# Selection of films that contain indium by electron affinity

Among 9 films that contain indium, one with an electron affinity of 3.936 eV, within 0.020 eV, was sought. Candidates were calculated one after another with PBEsol+D3(BJ), using SIESTA 5.4.2. Before these calculations, all structures had been relaxed with PBEsol.

The band gap of each candidate, known from earlier calculations, was as follows.

| candidate | crystal structure | film | band gap (eV) |
|---|---|---|---|
| In5Sb3AsP(11-20) | R3m | 4.5 Å | 1.401 |
| Ga4InSb4P(010) | Cm | 8.6 Å | 0.755 |
| GaInP2(100) | Pmn2_1 | 4.0 Å | 1.835 |
| Ga2InSb2P(100) | I-4m2 | 4.3 Å | 0.410 |
| Al2GaIn2As5(11-20) | R3m | 8.3 Å | 1.133 |
| AlIn4As5(11-20) | R3m | 8.5 Å | 1.144 |
| In5As2P3(11-20) | R3m | 8.4 Å | 1.234 |
| Al3GaInAs5(100) | Imm2 | 8.1 Å | 0.925 |
| In2Ag3BiO6(010) | C2/m | 10.2 Å | 1.605 |

Among films that contain indium, a larger band gap had mostly gone with a smaller electron affinity in earlier results. The choice was guided by this. The first candidate was AlIn4As5(11-20), whose electron affinity came out as 3.863 eV. Since the value fell short of the target, the next candidate was Al3GaInAs5(100), with a smaller band gap of 0.925 eV. Its result was 4.100 eV. The straight line through the last two points reached the target at a band gap near 1.077 eV. The next candidate was therefore Al2GaIn2As5(11-20), whose band gap is 1.133 eV. It gave 3.940 eV. Al2GaIn2As5(11-20) met the target with 3.940 eV, after three runs.